The minimum direct gap of Cs2MgH2F2 (I4/mmm) depends on the strain along [001] under uniaxial stress. We look for the setting that gives 3.73 eV, within 0.01 eV. Each run uses PBEsol in ABINIT. Our data set gives results at -3, -1.5, 0, +1.5 and +3 % only.

We begin with +1.5 %. This gives 3.61 eV.
We fall short of the target. A second run at -1.5 % shows the direction. It gives 3.69 eV.
The linear estimate from the last two runs is about -3.0 %. The nearest setting we can use is -3 %. The result is 3.73 eV.
That is close enough to 3.73 eV, and we stop here after three runs.